# Screening crystals of space group P31m that contain nitrogen for a set band gap

The task is to find, among 12 crystals of space group P31m that contain nitrogen, a crystal with a band gap of 3.29 eV give or take 0.09 eV. We work through the candidates one by one, using HSE06@PBE in GPAW 26.7.0. For the geometry, we relied on structures that had already been relaxed with PBEsol. For every candidate, the mean atomic mass is known in advance and listed below.

| candidate | mean atomic mass (u) |
|---|---|
| Ga5InN6 | 46 |
| Al2GaIn3N6 | 46 |
| Y3AlIn2N6 | 51 |
| AlGa2B3N6 | 24 |
| Al9Ga2InN12 | 28 |
| Al5GaP2N4 | 27 |
| AlGa3In2N6 | 46 |
| Al6P5N | 28 |
| AlGa5N6 | 38 |
| Ga6AsN5 | 47 |
| Al2Ga9InN12 | 40 |
| Y5AlN6 | 46 |

We can use what earlier results tell us about crystals of space group P31m that contain nitrogen. In these, the ones with a higher mean atomic mass mostly have a smaller band gap, and this steers the search. The search opens with Y3AlIn2N6, whose calculated band gap is 1.72 eV. That is too low, so next we take a crystal with a lower mean atomic mass: AlGa5N6, whose mean atomic mass is 38 u. It gives 3.60 eV. Joining the last two results with a straight line points to a mean atomic mass of about 40 u. Among the remaining crystals, Al2Ga9InN12 is closest with 40 u. It yields 3.29 eV. With that, this crystal meets the target of 3.29 eV, and no further candidates need checking.